The question addressed here is the isotropic strain needed for the pressure of WC (P-6m2) to reach 9 GPa within 1 GPa. It is answered by r2SCAN calculations run in the unnamed plane-wave code. Calculations are available only at -3, -2.5, -2, -1.5, -1 and -0.5 %.

A first calculation at -1 % yields 13 GPa.
It is known that compressing the lattice raises the pressure. Given a result that is too high, the search continued with -0.5 %, which gave 6 GPa.
The neighbouring settings -1 % and -0.5 % give results on either side of 9 GPa, both outside the tolerance. No setting in the search satisfies it. The best available is -0.5 %, with 6 GPa, while a linear estimate puts the target at about -0.71 %.